Which of 14 crystals that contain gallium has an estimated Vickers hardness of 5.97 GPa, within 0.30 GPa? We calculate the estimated Vickers hardness one candidate at a time with MACE-MPA-0 in MACE.

We start from the mean nearest-neighbour distance of the candidates, which earlier calculations provide and the following table shows.

```
candidate	structure	mean nearest-neighbour distance (Å)
Al2GaN3	Cmc2_1	1.912
GaSb	zinc blende	2.686
GaIn5As5P	P3m1	2.621
Ga4SbAs3	P-43m	2.524
Ga3InSb3As	Amm2	2.651
AlGa3Sb3As	Cm	2.588
Ga4SbAsP2	Cm	2.429
Al3GaIn2P6	P31m	2.410
Al2Ga2InAsP4	Cm	2.406
Al2Ga4PN5	P3m1	1.966
AlGaIn2Sb4	R3m	2.744
Ga3InSb4	Pmm2	2.707
Ga6SbAs2P3	Pm	2.422
AlGa3In2As5P	Cm	2.493
```

Earlier results on crystals that contain gallium guide the search. In that group, crystals whose mean nearest-neighbour distance is larger mostly have a lower estimated Vickers hardness.

The search begins with Ga3InSb3As and obtains 3.31 GPa.

Since the value is too low, we choose Ga4SbAsP2, with a smaller mean nearest-neighbour distance of 2.429 Å, and obtain 4.90 GPa.

That is too low, so we take a crystal with a smaller mean nearest-neighbour distance: Al2Ga2InAsP4, with 2.406 Å. It gives 6.01 GPa.

That matches the target 5.97 GPa within the tolerance, and the search stops at this crystal after three runs.